The biaxial strain in its plane is varied until the calculated ionisation energy of ZrBrN (single layer) comes within 0.01 eV of 6.39 eV. All runs use TPSS in VASP. These calculations used structures relaxed in advance with PBEsol. The admissible settings for a run are limited to -2, -1, 0, +1 and +2 %.

Starting at 0 %, the calculation gives 6.30 eV.

This value is too low, and a single run does not show which way to go. A second run is therefore made at +1 %, giving 6.34 eV.

A linear estimate from the last two runs places the target near +2.2 %. The closest available setting is +2 %, which gives 6.39 eV.

This satisfies the tolerance. In total the search comprised three runs.